Finding the share of Ge replaced by Si that gives MgGeN2 (Pna2_1) a wanted mean nearest-neighbour distance

At which share of Ge replaced by Si does the mean nearest-neighbour distance of MgGeN2 (Pna2_1) reach 1.856 Å, within 0.004 Å? We answer this with PBE calculations in VASP 6.6.1. Keep in mind that runs can be done at 0, 25, 50, 75 and 100 % and nowhere in between.

Start with 100 %: the result is 1.836 Å.
The first result, taken at an end of the range, was too low. That leaves settings on one side only, so we go on with 75 %, which yields 1.844 Å.
Right direction, but not far enough. The next run, at 25 %, gives 1.890 Å.
The results at 25 % and 75 % bracket the target. A run at 50 %, between the two, gives 1.853 Å.
The result is within the tolerance, so no more runs are needed. The search took four runs.
An interpolation between the runs puts exactly 1.856 Å at about 48.0 %.